### Screening crystals of the WC type for a target bulk modulus

I was looking for one among 11 crystals of the WC type with a bulk modulus of 205.3 GPa, to within 8.0 GPa. Each candidate was calculated in turn in CP2K 2026.2 using PBE. Values of mean nearest-neighbour distance for all candidates were available from earlier calculations, as follows:

| candidate | mean nearest-neighbour distance (Å) |
|---|---|
| WN | 2.1955 |
| WP | 2.4648 |
| TaN | 2.2296 |
| MoP | 2.4609 |
| NbP | 2.5527 |
| TaP | 2.5377 |
| WC | 2.2016 |
| NbAs | 2.6461 |
| TaC | 2.2687 |
| AuPt | 2.8280 |
| CuIr | 2.6735 |

For crystals of the WC type, a larger mean nearest-neighbour distance had mostly gone with a lower bulk modulus in earlier results. I chose candidates with that in mind.

The search began with MoP, for which I got 220.4 GPa.

That was too high, so I took a crystal with a larger mean nearest-neighbour distance next: WP, with a mean nearest-neighbour distance of 2.4648 Å. It gave 242.7 GPa.

The step to WP led away from the target, against expectation, so the mean nearest-neighbour distance did not tell the whole story. The search continued. Since the value was too high, I went for TaP, with a larger mean nearest-neighbour distance of 2.5377 Å. It came out at 202.8 GPa.

With this crystal inside the tolerance, the search was complete after three runs.